**Biaxial strain in its plane as a control parameter for the minimum direct gap of WMoO6 (single layer)**

For WMoO6 (single layer), the biaxial strain in its plane is sought at which the minimum direct gap comes to 2.841 eV, with a tolerance of 0.030 eV. The runs are r2SCAN calculations performed in GPAW 26.7.0. The set of settings at which runs are possible is limited to -2, -1, 0, +1 and +2 %.

The first run, at +1 %, gives 2.720 eV. This is too low, and a single run does not show in which direction to move. A second run is therefore made at -1 %, giving 2.432 eV. A linear estimate from the last two runs gives about +1.8 %. Since +2 % is the nearest available setting, it is used next, yielding 2.861 eV. This value meets the target of 2.841 eV within the tolerance, and no further run is needed.